### Finding the biaxial strain in the (010) plane that gives NaMnO2 (P2/c) a target density

We look for the biaxial strain in the (010) plane that brings the density of NaMnO2 (P2/c) to 4.35 g/cm³, allowing a deviation of 0.01 g/cm³. Each run uses PBEsol in VASP. The available settings are -2.4, -1.6, -0.8 and 0 %, and no other values can be run.

The search begins with a run at 0 %, which gives 4.29 g/cm³.

The value so far is too low. Since stretching a crystal usually lowers its density, the next setting to try is -1.6 %, which gives 4.39 g/cm³.

The linear estimate from the last two runs is about -0.96 %. The closest setting we can use is -0.8 %, and there the result is 4.34 g/cm³.

That result is close enough to 4.35 g/cm³, and the search stops after three runs.